This section finds the biaxial strain in the (001) plane at which VCoSi (half-Heusler) has a minimum direct gap of 0.825 eV, within 0.020 eV. The runs use PBEsol in GPAW. The available runs are limited to -3, -2, -1 and 0 %.

A first run is made at 0 %. The result is 1.034 eV. Too high a result at the end of the range leaves only one direction open. The first run gave such a result. The next run therefore uses -2 %. It yields 0.834 eV. This is within the tolerance. The search ends here.